### Adjustment of pressure to a target volume per atom in In4I2BrCl (Cm)

The question is at which pressure the volume per atom of In4I2BrCl (Cm) reaches 30.73 Å³, within 0.09 Å³. It is answered by calculations with PBEsol in VASP. At settings other than 0, 0.5, 1 and 1.5 GPa, no runs could be done.

The first run, at 0 GPa, gives 32.07 Å³. The current result is too high, and pressure lowers the volume per atom. This fixes the side on which the next setting is chosen. At 0.5 GPa the calculation gives 31.36 Å³.

Drawing a straight line through the two most recent results gives an estimate of about 0.94 GPa. At the nearest available setting, 1 GPa, the value is 30.75 Å³. Since this value satisfies the tolerance, the search terminates after three runs.